## A target effective electron mass among crystals that contain rubidium

Using CP2K and PBE, the effective electron mass of 12 crystals that contain rubidium is calculated one candidate at a time until a value of 0.52 mₑ within 0.02 mₑ is found. Values of band gap from earlier calculations are available for all candidates. They are given below.

```
candidate                   band gap (eV)
Cs2RbSn3I9 (P-3m1)                   0.43
CsRbAu2Se2 (Amm2)                    1.63
RbYS2 (R-3m)                         2.32
Rb3KHg2O4 (Amm2)                     2.10
Rb2PdCl6 (Fm-3m)                     1.21
RbScCdN2 (P-4m2)                     0.37
Rb2GeF6 (P-3m1)                      5.60
Rb2SnBr6 (Fm-3m)                     1.04
RbKGeF6 (P3m1)                       5.75
RbLaHf2S6 (P4/mmm)                   0.42
RbPbBr3 (cubic perovskite)           1.63
RbCaScN2 (P-4m2)                     1.17
```

Earlier results for crystals that contain rubidium show that those with a larger band gap mostly have a larger effective electron mass. For crystals that contain rubidium, this is used to guide the choice. A value of 0.21 mₑ is calculated for the first candidate, RbPbBr3. As the last value lies below the target, Rb2GeF6, with a larger band gap of 5.60 eV, follows. It yields 0.67 mₑ. A smaller band gap is sought because the last value is too high. The candidate RbYS2 (2.32 eV) is taken and gives 0.54 mₑ. The search is concluded after three runs. The candidate RbYS2 gives 0.54 mₑ, which meets the target of 0.52 mₑ.